Target: a density of 11.130 g/cm³ (within 0.007 g/cm³) for IrRuSi2 (P4/mmm). The strain along [001] under uniaxial stress is varied and each setting is calculated with PBE in VASP. Calculations are available only at -1.5, 0, +1.5 and +3 %.

The first run, at 0 %, gives 11.053 g/cm³. The value so far is too low. Since stretching a crystal usually lowers its density, the next run uses −1.5 %, which gives 11.129 g/cm³. This value is close enough to 11.130 g/cm³, so no further runs are needed. Total: two runs.